At which strain along [11-20] under uniaxial stress does the minimum direct gap of MgCd3Te4 (P3m1) come to 1.527 eV, within 0.005 eV? This was answered with HSE06@PBE calculations in GPAW 26.7.0. Structure relaxation had been done earlier with PBE. Runs were possible only at 0, +1, +2 and +3 %.

Run 1 was made at 0 % and gave 1.621 eV. An initial value above the target, obtained at the limit of the range, left settings on only one side to try. Next was +2 %: 1.557 eV.

From a straight line through the last two points, the target lay at about +2.9 %. A run at the nearest available setting, +3 %, returned 1.526 eV. That met the target of 1.527 eV within the tolerance, which closed the search.